The task is to find, among 10 crystals that contain gold, one with a Fermi velocity of 11.976 ×10⁵ m/s, give or take 0.300 ×10⁵ m/s. Each candidate is calculated in turn with rSCAN in VASP. The crystal structures were relaxed beforehand with PBEsol. For every candidate, the mean atomic mass is already known:

```
candidate,mean atomic mass (u)
Ag2AuSn (F-43m),132.9
AgAu (NiAs type),152.4
AuSn (NiAs type),157.8
Li2AuGe (F-43m),70.9
CrAuTe2 (P-3m1),126.0
InAu2Pd (P4/mmm),153.8
In2Au (antifluorite),142.2
InAu (P4/mmm),155.9
VNiAu (Imm2),102.2
InAu (R-3m),155.9
```

The choice of candidates draws on a trend seen in crystals that contain gold. There, a higher mean atomic mass mostly goes with a higher Fermi velocity.

The first calculation is for Li2AuGe. It yields 10.084 ×10⁵ m/s.

That is too low, so the next candidate should have a higher mean atomic mass. The choice is VNiAu, whose mean atomic mass is 102.2 u. It gives 3.435 ×10⁵ m/s.

The guide misleads here. The result for VNiAu moved away from the target, showing that the mean atomic mass is not everything. We keep going. To bring the value up, AuSn is chosen for its higher mean atomic mass (157.8 u). Result: 12.029 ×10⁵ m/s.

This crystal is the one the search was looking for.